Using rev-vdW-DF2 in VASP 6.6.1, I calculate the effective electron mass of one candidate at a time, looking among 13 crystals of three elements for a value of 0.92 mₑ within 0.03 mₑ.

I start from the minimum direct gaps of the candidates, which earlier calculations provide:

```
candidate        minimum direct gap (eV)
SrSnO2 (P2_1/m)                    1.790
BaSnO2 (Pma2)                      1.750
Hf4Se7S (P3m1)                     1.172
Sb2TeSe2 (R3m)                     0.320
ZnSn3O4 (P4mm)                     1.690
Ge7SnSe8 (Cm)                      0.830
ZnPTe3 (R-3)                       0.589
Ga2InSe3 (Cm)                      0.354
Mg3ICl5 (P31m)                     4.612
WMo3Se8 (P-6m2)                    1.312
WMoTe4 (P-3m1)                     0.913
HfSnO3 (R-3)                       3.273
Pb2SeS (Amm2)                      0.888
```

Within crystals of three elements, earlier results link a larger minimum direct gap to a larger effective electron mass in most cases. I let this steer the search. The search begins with Pb2SeS, with an effective electron mass of 0.14 mₑ. Below the target, so the next candidate should have a larger minimum direct gap. HfSnO3, at 3.273 eV, gives 0.98 mₑ. The result is above the target. Next is SrSnO2, whose minimum direct gap is smaller at 1.790 eV. It gives 0.93 mₑ. This is the crystal I was looking for, so the search ends here.